For HfMoTe2S2 (P3m1), we want to find the biaxial strain in the (0001) plane at which the strain normal to the plane comes to 0.913 %, within 0.100 %. We answer this with calculations using rev-vdW-DF2 in VASP 6.6.1. Only the following settings are open to us for calculations: -1.6, -0.8, +0.8 and +1.6 %. Any answer must come from one of these.

The search starts at -1.6 %, where the result is 1.113 %. The value so far is too high. We know that a crystal that is stretched in a plane usually gets thinner across it, so the next setting should lie on the side this points to. We try +0.8 %, which gives -0.639 %. The target lies between the results at -1.6 % and +0.8 %, so the next run is at -0.8 %, which lies between them. It gives 0.581 %. Here no available setting gives the target. The neighbouring settings -1.6 % and -0.8 % give results on either side of 0.913 %, yet both fall outside the tolerance. The nearest result comes from -1.6 %, which gives 1.113 %. If we draw a straight line between the two results, it meets the target at about -1.30 %.

It helps to see all the runs side by side, so they are summarized below in the order in which they were done.

```
strain (%)  normal strain (%)
-1.6                    1.113
0.8                    -0.639
-0.8                    0.581
```